Calculations with PBEsol, performed with VASP 6.6.1, are used to establish at which strain along [100] under uniaxial stress the density of Mg2SiO4 (Pnma) comes to 3.303 g/cm³ within 0.004 g/cm³. The settings open to calculation are restricted to -4.5, -3, -1.5 and 0 %.

At 0 %, the first run yields 3.219 g/cm³. Because the current result is too low and stretching a crystal usually lowers its density, the search proceeds to −1.5 %. The value found there is 3.247 g/cm³.

A linear estimate from the last two runs places the target at about −4.5 %. The run is therefore made at −4.5 %, the nearest available setting, and yields 3.302 g/cm³. The deviation from the target of 3.303 g/cm³ is within the tolerance, so the search stops here, after three runs in all.